The goal was to find, among 12 arsenic-doped crystals that contain silicon, a crystal with a substitution energy of 2.537 eV, give or take 0.090 eV. Candidates were calculated one by one with r2SCAN in the unnamed plane-wave code. The table below shows the change in volume per atom for every candidate, taken from earlier calculations.

```
candidate   crystal structure                      defect  change in volume (%)
Si5Ge3C2                   Cm  As-doped, cell of 30 atoms                 -0.40
Y2Al3SiSn                  Cm  As-doped, cell of 28 atoms                 -1.77
Si11Pb                   P3m1  As-doped, cell of 48 atoms                  0.17
Hf2Ni2Si3                Cmcm  As-doped, cell of 28 atoms                  0.75
HfTi3Si8                 C222  As-doped, cell of 36 atoms                  0.46
Y2AlSi2                  Immm  As-doped, cell of 35 atoms                  0.30
CoNi2Si6                 Immm  As-doped, cell of 36 atoms                  1.26
Y5Si3                P6_3/mcm  As-doped, cell of 32 atoms                 -0.29
FeSi                CsCl type  As-doped, cell of 32 atoms                  1.58
Si4GeC3                  Amm2  As-doped, cell of 32 atoms                 -1.55
SiGeSn2                  P3m1  As-doped, cell of 32 atoms                  0.91
Cu2HgSiTe4              I-42m  As-doped, cell of 32 atoms                 -1.58
```

The choice of candidates drew on a pattern seen earlier in arsenic-doped crystals that contain silicon: where the change in volume per atom was larger, the substitution energy was mostly higher as well.

As-doped Y5Si3 was calculated first. Its substitution energy came to -1.426 eV. Since the value was below the target, As-doped FeSi was tried next, with a larger change in volume per atom of 1.58 %. The result was 2.530 eV. This crystal met the target, and the search ended there.